Among crystals that contain cobalt, one with the right density

To find which of 11 crystals that contain cobalt reaches a density of 10.5 g/cm³, to within 0.2 g/cm³, the candidates go through PBEsol calculations in Quantum ESPRESSO 7.5 one at a time.

For each candidate, the table below gives its mean atomic mass, which is known beforehand.

```
candidate	structure	mean atomic mass (u)
FeCo2Ni	P4/mmm	58.10
TiCoCu2Se4	I-42m	68.72
CoPd	CsCl type	82.68
Al2CoIr	Heusler	76.28
FeCoPdRh	Pmmm	81.03
MnCoSi	Pnma	47.32
CoCu3	I4/mmm	62.39
Co2NiSi6	I4/mmm	38.34
CoSi	zinc blende	43.51
Al2Co2Ag	R-3m	55.94
CoRuSiGe	Pmn2_1	65.18
```

The search is guided by earlier results for crystals that contain cobalt, in which a higher mean atomic mass usually came with a higher density.

1. First up is Co2NiSi6, which gives 5.1 g/cm³.
2. Since the result is too low, the search turns to Al2CoIr, whose mean atomic mass is higher at 76.28 u. Its result is 10.2 g/cm³.
3. A straight-line estimate from the last two runs calls for a mean atomic mass of around 78.51 u. Next comes FeCoPdRh, the nearest remaining candidate at 81.03 u, which gives 10.6 g/cm³.

That is close enough to the target to end the search, after three runs, with this crystal.